Setting the density of CoNiPt2 (Pmmm) through the biaxial strain in the (001) plane

For CoNiPt2 (Pmmm), I look for the biaxial strain in the (001) plane at which the density comes to 16.814 g/cm³, within 0.040 g/cm³, using EAM in LAMMPS 22 Jul 2025. The available runs cover -4.5, -3, -1.5 and 0 %, with nothing in between.

I start at 0 % and get 16.532 g/cm³. The value so far is too low. Since stretching a crystal usually lowers its density, I move to -1.5 %, which gives 16.741 g/cm³. Since the last step goes the right way without getting there, I try -4.5 %, further on, and get 17.113 g/cm³. The target lies between the results at -4.5 % and -1.5 %, so I try -3 %, which lies between them. It gives 16.938 g/cm³. Although 16.814 g/cm³ falls between the results for the neighbouring settings -3 % and -1.5 %, neither of them comes within the tolerance, so the search ends without a match. Of the two, -1.5 % comes closest with 16.741 g/cm³, and interpolating linearly between them puts the target near -2.1 %.